For WSeS (Pm), the share of S replaced by Te is changed until the lattice parameter a is 5.9059 Å, within 0.0200 Å. All runs are done with rev-vdW-DF2 in VASP. Only the values 0, 25, 50, 75 and 100 % can be sampled in the calculations.

The search begins at 25 %, which gives 5.6650 Å.

This is too low. One run does not show which way to go, so a second run is made at 50 %. It gives 5.7462 Å.

The last two runs, joined by a straight line, point to about 99 %. At 100 %, the nearest available setting, the result is 5.9107 Å.

The value is within the tolerance. No further runs are needed. The search took three runs.